For Lu2YSc3O9 (P3m1), the biaxial strain in the (0001) plane is sought at which the mean nearest-neighbour distance equals 2.1822 Å to within 0.0020 Å. The mean nearest-neighbour distance is calculated with PBEsol using VASP 6.6.1. The accessible settings are limited to -3, -1.5, 0, +1.5 and +3 %, and the answer is therefore confined to these values.

At 0 %, the result was 2.1654 Å. The present result is too low, and because stretching a crystal usually moves its atoms apart, the appropriate side of the range is clear. The next run, at +3 %, returned 2.1824 Å. This result falls within the accepted tolerance around the target of 2.1822 Å. No further setting was tested. For a result of exactly 2.1822 Å, interpolation between the runs indicates about +2.96 %.